We want to find the biaxial strain in the (001) plane at which Ge4TeSe3 (Pm) has a volume per atom of 24.549 Å³, within 0.070 Å³. The runs are done with rev-vdW-DF2 in Quantum ESPRESSO. Keep in mind that calculations are available only at -3, -2, -1 and 0 %, so the answer has to be one of these settings.

At -3 %, the first calculation yields 23.576 Å³. So far the result is too low. Recall that stretching a crystal usually gives it more volume. Following that, we try -2 % next and obtain 23.983 Å³. Drawing a straight line through the last two results, we expect the target at about -0.6 %. The nearest setting we can use is -1 %, and it gives 24.369 Å³. Not far enough yet. A run further along, at 0 %, yields 24.702 Å³. We have run out of settings. The results for -1 % and 0 %, two neighbours in the list, bracket the target of 24.549 Å³, but each misses it by more than the tolerance allows. The nearer one is 0 % with 24.702 Å³. Linear interpolation between the two suggests a value of about -0.5 % would hit the target.

For reference, here are all the runs in the order they were carried out.

```
strain (%)  volume per atom (Å³)
-3                        23.576
-2                        23.983
-1                        24.369
0                         24.702
```